Among 8 crystals of space group Cm that contain nitrogen, a crystal with a band gap of 0.672 eV, within 0.090 eV, is sought. The candidates are calculated individually with PBEsol in ABINIT 10.8.3. The structures used here are those obtained from an earlier relaxation with PBE. Known values of mean atomic mass for the candidates are listed in the following table.

```
candidate  mean atomic mass (u)
ZnIn4GeN6                    57
AlGaIn2N4                    48
GaInN2                       53
ScInN2                       47
Ga3AlN4                      37
ScAl3N4                      23
ZnIn4SnN6                    61
InAlN2                       42
```

Earlier results for crystals of space group Cm that contain nitrogen show that those with a higher mean atomic mass mostly have a smaller band gap. This relation guides the choice of the next candidate. The first result, for ScAl3N4, is 3.503 eV. Being too high, the last result points to a higher mean atomic mass. AlGaIn2N4, with 48 u, is calculated next and gives 0.710 eV. This crystal therefore meets the requirement, and the search concludes after two runs.